This part searches for a value of the biaxial strain in the (0001) plane that brings the volume per atom of MgZnO2 (R-3m) to 9.94 Å³. Results within 0.02 Å³ count as a match. The method is revPBE, and the program is GPAW 26.7.0. Runs are possible only at the following settings: -2.4, -1.6, -0.8 and 0 %.

I started at 0 %. This gives 10.11 Å³. So far the result is too high. Since stretching a crystal usually gives it more volume, the next setting should be -0.8 %. The run with -0.8 % gives 9.99 Å³. The last step was in the right direction. More of the same change is needed. The run at -1.6 % gives 9.87 Å³. The settings -1.6 % and -0.8 % are neighbours. The target of 9.94 Å³ lies between their results. Neither result is within the tolerance. The closest one is -0.8 %, with 9.99 Å³. A straight line between the two results reaches the target at about -1.13 %.